Screening crystals that contain zinc for a target band gap

The task is to find, among 11 crystals that contain zinc, a crystal with a band gap of 3.07 eV. The tolerance is 0.09 eV. The calculations use PBEsol+D3 in GPAW, one candidate at a time. Before these calculations, the structures were relaxed with another method. That method was r2SCAN.

We know the mean atomic mass of each candidate in advance. The table shows these values.

| candidate | mean atomic mass (u) |
|---|---|
| ZnSnO3 (R32) | 46.4 |
| ZnBeSn2As4 (I-4) | 76.4 |
| Zn4Te3Se (P-4m2) | 90.4 |
| MgZnTe2 (R3m) | 86.2 |
| ZnInAsTe (R3m) | 95.7 |
| ZnHgTeS (R3m) | 106.4 |
| HgZnTe2 (R3m) | 130.3 |
| Mg2ZnO3 (P-3m1) | 27.0 |
| MgZnCu6 (P4/mmm) | 58.9 |
| Zn2PHS5 (P-1) | 35.9 |
| Zn2PHSe5 (P-1) | 62.0 |

Earlier results for crystals that contain zinc help here. In them, mean atomic mass and band gap mostly move in opposite directions. The choice of candidate follows from this.

The first candidate is MgZnCu6. Its band gap comes out at 0.00 eV. The result is too low. The search moves to a lower mean atomic mass. The next candidate is Zn2PHS5, at 35.9 u. It yields 2.18 eV. This result is too low. A crystal with a lower mean atomic mass is tried next. That is Mg2ZnO3, with a mean atomic mass of 27.0 u. It gives 3.10 eV. This is within the tolerance of the target. This crystal is the one we were looking for.